Which of 10 crystals of space group P4/mmm that contain nickel has a density of 8.5 g/cm³, within 0.2 g/cm³? The density is calculated with PBE in CP2K for one candidate at a time. Each candidate's mean atomic mass is known beforehand and appears in the table below.

| candidate | mean atomic mass (u) |
|---|---|
| ZrNiSi2 | 52 |
| NiIr | 125 |
| Ni3PtSi4 | 60 |
| HfNbNi2 | 97 |
| Mn3NiN | 48 |
| NbZnNi2 | 69 |
| Ni3RuSi8 | 42 |
| Al2NiCu | 44 |
| ZnNi | 62 |
| NiCu2Hg | 97 |

Since earlier results for crystals of space group P4/mmm that contain nickel show a higher mean atomic mass mostly going with a higher density, the candidates are chosen accordingly.

The search starts with HfNbNi2, which gives 10.6 g/cm³. Since the result is too high, the next candidate has a lower mean atomic mass. This is NbZnNi2, at 69 u, and it gives 8.6 g/cm³. With 8.6 g/cm³, NbZnNi2 meets the target, after two runs.